Which of the crystals of space group Pm-3m that contain fluorine reaches the target Young's modulus

Using PBE in Quantum ESPRESSO, we calculate the Young's modulus of 9 crystals of space group Pm-3m that contain fluorine one by one until one reaches 76.13 GPa within 2.00 GPa.

The table below lists the formation energy of every candidate from earlier calculations.

| candidate | formation energy (eV/atom) |
|---|---|
| K4IF3 | −2.174 |
| Na4Br3F | −1.799 |
| CsK3F4 | −2.656 |
| Cd3PbF8 | −2.212 |
| Sr3CdF8 | −3.482 |
| CsLi3F4 | −2.301 |
| CdPb3F8 | −2.321 |
| CsNa3F4 | −2.461 |
| BaSr3F8 | −3.911 |

Among crystals of space group Pm-3m that contain fluorine, a higher formation energy mostly goes with a lower Young's modulus, according to earlier results. The search uses this to pick the next candidate. CdPb3F8 comes first and gives 58.81 GPa. Since the value lies below the target, we choose a lower formation energy and calculate CsK3F4 (−2.656 eV/atom), which gives 34.90 GPa. Contrary to the rule of thumb, CsK3F4 takes the value further from the target. The formation energy alone does not decide the outcome, and we continue. Since the value lies below the target, we choose a lower formation energy and calculate BaSr3F8 (−3.911 eV/atom), which gives 75.07 GPa. It is the crystal the search is after, so no further candidate is checked.